For GaInSe2 (single layer), which biaxial strain in its plane gives a minimum direct gap of 0.86 eV within 0.03 eV? Calculations with PBE in GPAW answer this. The calculations cover 0, +1.2, +2.4 and +4.8 %. No other settings are available.

Start at 0 %. Result: 1.50 eV. The first run used a setting at the end of the range. Its result was too high. Only settings on one side remain. The next run uses +1.2 %. It gives 1.30 eV. The last two points, joined by a straight line, hit the target near +3.8 %. Next run: +4.8 %. Result: 0.84 eV. This is within the tolerance. The search ends after three runs.

Table of all runs, in the order performed:

```
strain (%)	minimum direct gap (eV)
0	1.50
1.2	1.30
4.8	0.84
```